# Screening crystals of four elements for a given shear modulus

This brief looks among 11 crystals of four elements for one with a shear modulus of 62.3 GPa, with a tolerance of 5.0 GPa. Runs use PBEsol in the unnamed code, one candidate at a time.

Known volumes per atom from earlier calculations, one per candidate:

| candidate | volume per atom (Å³) |
|---|---|
| ScNbPb2O6 (Amm2) | 13.7 |
| Zn2SiGeP4 (I-4) | 19.2 |
| Al3PtRhRu (P4mm) | 13.5 |
| YTaSi2O8 (I-4m2) | 11.0 |
| Zn2AlAgTe4 (I-42m) | 28.9 |
| Si3Ge2SnC2 (P3m1) | 16.8 |
| Hf2TiCN2 (P3m1) | 11.0 |
| TiMoSiC (P6_3mc) | 12.5 |
| SiGe4Sn3C8 (Fmm2) | 13.1 |
| TaNbVN3 (Amm2) | 9.9 |
| Zr3Al3PdRh2 (P-62m) | 17.0 |

Among crystals of four elements, a larger volume per atom has mostly gone with a lower shear modulus in earlier results. This guides which candidate I try next.

1. I start with Zn2AlAgTe4, which gives 20.8 GPa.
2. The result is below the target. Next is Zn2SiGeP4, whose volume per atom is smaller at 19.2 Å³. It gives 53.1 GPa.
3. The linear estimate from the last two runs is a volume per atom near 16.4 Å³. The closest remaining candidate is Si3Ge2SnC2, at 16.8 Å³. It gives 61.7 GPa.

This crystal fits the requirement. Search complete.